I want to find which of the 13 crystals of space group I4/mmm reaches a bulk modulus of 172.86 GPa, within 8.00 GPa. To answer this I calculate one candidate at a time with MACE-MPA-0 in MACE. I collected the volume per atom of the candidates from earlier calculations in the following table.

| candidate | volume per atom (Å³) |
|---|---|
| Hf4TaC5 | 12.229 |
| SrGa2Pd2 | 20.861 |
| Sc2InN3 | 12.022 |
| Y2InSn5 | 26.119 |
| Li2PbSb2O7 | 12.410 |
| NiRh2 | 13.272 |
| FeCo2Pd2 | 13.210 |
| Mn2FeCo5 | 11.584 |
| Ba4ZrTiSn2O12 | 14.414 |
| Sr4Ti2NbSnO12 | 13.020 |
| Zr3HfN4 | 12.092 |
| Sn3Te2S | 30.210 |
| La2P | 26.798 |

Earlier results for crystals of space group I4/mmm show that those with a larger volume per atom mostly have a lower bulk modulus. This relation guides the choice among the candidates.

Starting with FeCo2Pd2, I obtain a bulk modulus of 153.25 GPa. Since the result is below the target, I picked a crystal with a smaller volume per atom: Mn2FeCo5, at 11.584 Å³. It gives 173.97 GPa. That is within tolerance of the target, so this is the crystal the search was for.